Which of the crystals that contain aluminium has the wanted band gap

The task is to find, among 13 crystals that contain aluminium, one with a band gap of 0.5 eV within 0.1 eV. Each candidate is calculated in turn with PBE+U in GPAW 26.7.0. All structures come from an earlier relaxation with PBE, a different method. For all candidates, the mean atomic mass is given below:

\begin{tabular}{lrr}
\hline
candidate & structure & mean atomic mass (u) \\
\hline
ScAlCu2O4 & P2/m & 32.88 \\
La2AlNiO6 & P4/mmm & 45.95 \\
AlInCu2O4 & P-3m1 & 41.61 \\
NbAlSn2O6 & P4/mmm & 45.33 \\
AlCuO2 & R-3m & 30.63 \\
AlGaCu2O4 & P-3m1 & 35.97 \\
AlCuO2 & P4mm & 30.63 \\
AlCuO2 & P3m1 & 30.63 \\
AlCuO2 & P6\_3/mmc & 30.63 \\
AlGaFeF9 & P3m1 & 26.96 \\
ScAlCu2O4 & P-3m1 & 32.88 \\
AlFeBi2O6 & P4/mmm & 59.68 \\
La2AlFeO6 & P4/mmm & 45.66 \\
\hline
\end{tabular}

Guide for the choice: in earlier results for crystals that contain aluminium, the band gap is mostly smaller where the mean atomic mass is higher. Candidate one, La2AlNiO6, has a band gap of 0.0 eV. Since the value is too low, the search moves to a lower mean atomic mass. The choice is AlInCu2O4 (41.61 u), which gives 0.8 eV. By a linear estimate from the last two results, the target lies at a mean atomic mass near 43.24 u. Closest among the rest is NbAlSn2O6, at 45.33 u, which gives 0.6 eV. That matches the target of 0.5 eV, and the search stops after three runs.